### Searching among crystals of three elements for a particular band gap

Using PBE0@PBE in GPAW, I searched 9 crystals of three elements for a band gap of 2.782 eV, within 0.200 eV, one calculation at a time. I used crystal structures that had already been relaxed with PBEsol.

The table gives the mean atomic mass of each candidate, which I knew beforehand:

```
candidate           mean atomic mass (u)
Ba2ZnN2 (I4/mmm)                   73.61
YAlO3 (I4/mcm)                     32.78
MgGeO3 (C2/m)                      28.99
K2ReCl6 (Fm-3m)                    53.01
TaAsO4 (Pmn2_1)                    53.31
SiGeO4 (I4_1md)                    27.45
BaHfTe3 (Pnma)                    139.72
Al6SbAs5 (P31m)                    54.86
CsMgCl3 (P6_3/mmc)                 52.71
```

In earlier results for crystals of three elements, a higher mean atomic mass is mostly paired with a smaller band gap. I used that pattern to decide which candidate to try.

The first candidate is MgGeO3, and its band gap comes out as 5.456 eV. The result is above the target, so I picked Ba2ZnN2, whose mean atomic mass is higher at 73.61 u. It gives 1.894 eV. By a straight line through the last two points, the target should lie at a mean atomic mass near 62.49 u. I chose Al6SbAs5 (54.86 u) and got 2.749 eV. So Al6SbAs5 it is, with 2.749 eV. That took three runs.